To determine the pressure at which LuCrO3 (Pnma) attains a lattice parameter b of 7.3357 Å, within 0.0070 Å, a series of PBEsol calculations was carried out in VASP 6.6.1. Calculations are available only at 0, 3, 6 and 9 GPa, so the search is confined to these settings.

The first calculation, at 6 GPa, gives 7.3150 Å.

It is known that pressure usually shortens the lattice parameters. As the result so far was too low, the search continued with 3 GPa, yielding 7.3511 Å. The search thus closes without a match. The results at 3 GPa and 6 GPa lie on either side of the target of 7.3357 Å, with 3 GPa the nearer at 7.3511 Å, but neither is within the tolerance. Joining the two results by a straight line puts the target at approximately 4.3 GPa.